The aim is to find the strain along [0001] under uniaxial stress at which ZnW6SiSe6 (P-6) has a mean nearest-neighbour distance of 2.674 Å, within 0.001 Å. Each run is a PBE calculation in CP2K. The available settings are 0, +0.75, +1.5 and +2.25 %, and no others can be run.

The first setting is 0 %, and it gives 2.684 Å.
The first run used a setting at one end of the range, and its result was too high. Only settings on one side of it remain. The next run uses +0.75 % and gives 2.679 Å.
A straight line through the last two runs reaches the target at about +1.50 %. The nearest available setting is +1.5 %, which gives 2.674 Å.
That lies within the tolerance around the target of 2.674 Å. The search stops here.